For Co3IrSi3Ge (R3), the pressure giving a volume per atom of 11.91 Å³ (within 0.03 Å³) is determined by a series of PBE runs in GPAW 26.7.0. No settings other than 0, 2.5, 5, 7.5 and 10 GPa were considered in the runs.

A first run at 0 GPa gives 12.03 Å³. The result is too high, and pressure lowers the volume per atom. The next setting is therefore 5 GPa, for which 11.77 Å³ is obtained.

The target is estimated at about 2.3 GPa by a straight line through the last two points. A run at 2.5 GPa, the nearest available setting, gives 11.89 Å³. The target of 11.91 Å³ is met within the tolerance, and the search is stopped.